**Looking through crystals of two elements for the right density**

This example shows how to search 16 crystals of two elements for a density of 13.38 g/cm³, to within 0.60 g/cm³, by calculating the density of one candidate at a time with PBE in the unnamed plane-wave code.

For every candidate we already know the mean atomic mass, as shown in the following table.

```
candidate  structure  mean atomic mass (u)
Mo2Te       P6_3/mmc                   106
TaI           P6/mmm                   154
Ga2As5          R-3m                    73
Mn3Si          Fm-3m                    48
BaY        CsCl type                   113
FeS2            Pnnm                    40
Si2O            Imma                    24
CaHg       CsCl type                   120
Si5As3         P-31m                    46
GaH6           Im-3m                    11
Zr7Ge          Im-3m                    89
CuSi         WC type                    46
HfPt2         P6/mmm                   190
PtS2            Cmmm                    86
Be2B3           Cmmm                    10
W3Ge        P6_3/mmc                   156
```

Earlier results for crystals of two elements show that those with a higher mean atomic mass mostly have a higher density. We use this to guide our choice.

We begin with Si2O, which gives a density of 2.12 g/cm³. We are below the target, so we go to TaI, whose mean atomic mass is higher at 154 u. This gives 9.85 g/cm³. That is too low, so we pick a crystal with a higher mean atomic mass: HfPt2, whose mean atomic mass is 190 u. It gives 18.07 g/cm³. Fitting a straight line to the last two results, we expect the target near a mean atomic mass of 169 u. We try W3Ge, the nearest remaining candidate at 156 u, and get 16.44 g/cm³. It is worth pausing to see why we stop here. The guiding rule, together with what we have calculated, tells us that mean atomic mass ought to lie between 154 u and 156 u. When we check the remaining candidates, none of them does. The best result we obtained was for W3Ge, at 16.44 g/cm³, after four runs in all.